Screening crystals of three elements for a target longitudinal speed of sound

To find which of 9 crystals of three elements reaches a longitudinal speed of sound of 4.6 km/s within 0.1 km/s, candidates are calculated in turn with MACE-MPA-0 in MACE.

Previous calculations supply the mean nearest-neighbour distance of all candidates, as shown in the table below.

| candidate | structure | mean nearest-neighbour distance (Å) |
|---|---|---|
| Ga2CO | P-6m2 | 2.0667 |
| CdPbS2 | P4/mmm | 2.8859 |
| FeCoNi2 | P4/mmm | 2.4886 |
| WSiC2 | P3m1 | 1.9277 |
| MnCoPd | P3m1 | 2.5093 |
| GdGaO3 | cubic perovskite | 2.0878 |
| LiGdAl3 | I4mm | 2.6178 |
| MnCu3Sb2 | P4mm | 2.6461 |
| MgBe4Au3 | R3 | 2.4344 |

Previous work on crystals of three elements indicates that a larger mean nearest-neighbour distance usually accompanies a lower longitudinal speed of sound. This relation helps decide which candidate to try next.

The first calculation, for WSiC2, yields a longitudinal speed of sound of 5.7 km/s.

To bring the value down toward the target, we move to a larger mean nearest-neighbour distance with GdGaO3, whose mean nearest-neighbour distance is 2.0878 Å. Its result is 6.2 km/s.

Against the rule of thumb, GdGaO3 gave a value further from the target. The mean nearest-neighbour distance alone does not decide the outcome, and the search goes on. To bring the value down toward the target, we move to a larger mean nearest-neighbour distance with MnCoPd, whose mean nearest-neighbour distance is 2.5093 Å. Its result is 4.6 km/s.

That value is close enough to the target of 4.6 km/s, so this crystal is the one sought.